# Band gap of films that contain lead: search for a target value

Which of 10 films that contain lead has a band gap of 1.83 eV, within 0.10 eV? The band gap is calculated with r2SCAN in VASP, one candidate at a time.

Below is the mean nearest-neighbour distance of each candidate, taken from earlier calculations.

| candidate | crystal structure | film | mean nearest-neighbour distance (Å) |
|---|---|---|---|
| HgPbS2(11-20) | R3m | 4.1 Å | 2.4372 |
| Pb2TeS(11-20) | R-3m | 10.9 Å | 2.9137 |
| PbS(001) | rock salt | 15.0 Å | 2.8370 |
| BaPb3(0001) | R-3m | 14.3 Å | 3.3704 |
| PbSbAsO6(11-20) | P312 | 5.2 Å | 1.8570 |
| Y2Pd2Pb(100) | P4/mbm | 3.9 Å | 2.8490 |
| SnPb2Se3(100) | I4/mmm | 6.4 Å | 2.9524 |
| PbSO3(010) | P2_1/m | 5.3 Å | 1.6953 |
| Pb4Te2SeS(010) | C2/m | 4.4 Å | 2.8403 |
| CdPbTeS(11-20) | R3m | 4.2 Å | 2.6267 |

Earlier results for films that contain lead show that those with a larger mean nearest-neighbour distance mostly have a smaller band gap. This trend guided the choice of candidates.

The first candidate is PbSO3(010), with a band gap of 3.82 eV. With the value too high, the next candidate is HgPbS2(11-20), with a larger mean nearest-neighbour distance (2.4372 Å). It yields 2.18 eV. A straight line through the last two points suggests a mean nearest-neighbour distance of about 2.5955 Å, so CdPbTeS(11-20), with 2.6267 Å, is next. It gives 2.04 eV. A straight line through the last two results puts the target at a mean nearest-neighbour distance of about 2.9110 Å. Pb2TeS(11-20) comes nearest among those left, at 2.9137 Å, and gives 0.44 eV. The last two results, joined by a straight line, point to a mean nearest-neighbour distance of about 2.6644 Å. PbS(001), at 2.8370 Å, is the closest left and gives 1.06 eV. Over five runs, no crystal with the wanted mean nearest-neighbour distance was found. The rule guiding the search, together with the results, puts this value between 2.6267 Å and 2.8370 Å. None of the untried candidates lies in that interval. CdPbTeS(11-20) came closest, at 2.04 eV.